Matching a wanted band gap within crystals that contain oxygen

We search 12 crystals that contain oxygen for a band gap of 1.799 eV, within 0.200 eV, running HSE06 in the unnamed plane-wave code on a single candidate at each step. All calculations use structures relaxed beforehand with PBEsol.

The table below lists the known mean atomic mass for every candidate.

```
candidate	mean atomic mass (u)
Zn2GeO3 (P3m1)	41.90
La3Lu3Ga2O10 (Fmm2)	68.95
YGaO3 (R32)	41.33
KLaTiO4 (P4/nmm)	41.41
TaSn2SbO6 (Pmm2)	63.61
BaSrZr2O6 (Amm2)	50.34
SrMgMoPbO6 (I-4)	51.11
Na2Cu2MoO6 (C2/m)	33.18
LiTa2AgO6 (R32)	57.27
MoPbO5 (Amm2)	54.73
Ba2ZrTiO6 (P4/mmm)	50.97
SiGe2SnO8 (Cmm2)	35.00
```

For crystals that contain oxygen, earlier results indicate that the mean atomic mass and the band gap mostly move in opposite directions. The search therefore picks candidates by their mean atomic mass.

1. We start with MoPbO5, which gives 1.089 eV.
2. Too low, so we turn to BaSrZr2O6, whose mean atomic mass of 50.34 u is lower. It gives 4.834 eV.
3. The last two results suggest, by a linear estimate, a mean atomic mass of about 53.90 u, so the next candidate is SrMgMoPbO6 (51.11 u). Its result is 3.075 eV.

The search closes without a result after three runs. To reach 1.799 eV, the crystal needs mean atomic mass between 51.11 u and 54.73 u, according to the results so far and the search rule. The untried candidates all fall outside that range. Of the computed crystals, MoPbO5 gives the closest value, 1.089 eV.